For BN (wurtzite), we vary the biaxial strain in the (0001) plane until the band gap matches 5.29 eV to within 0.01 eV, calculated with PBE in VASP. Calculations are available only at 0, +0.5, +1 and +1.5 %.

A first calculation at 0 % returns 5.21 eV. The opening run at the edge of the range produced a value that is too low. With one side excluded, the search continues at +0.5 %, which yields 5.25 eV. Drawing a straight line through the last two results points to about +1.00 %. The run at +1 %, closest to this, gives 5.29 eV. This value falls inside the tolerance, which concludes the search.